The question for AlB4Sb5 (Imm2) is this: at which share of Sb replaced by As does its longitudinal speed of sound come to 6.37 km/s, within 0.05 km/s? Calculations with PET-OMAD-S in UPET will tell us. We should keep in mind that runs are possible only at 40, 60, 80 and 100 %.

The first run, at 100 %, gives 6.78 km/s. A value that is too high at an end of the range tells us which way to go, since settings exist on one side only. The next step is 60 %, and this run gives 6.08 km/s.

A straight line through the last two runs reaches the target at about 77 %. The nearest available setting is 80 %, which gives 6.34 km/s. The run at 80 % gives 6.34 km/s, which meets the target, so we stop here after three runs.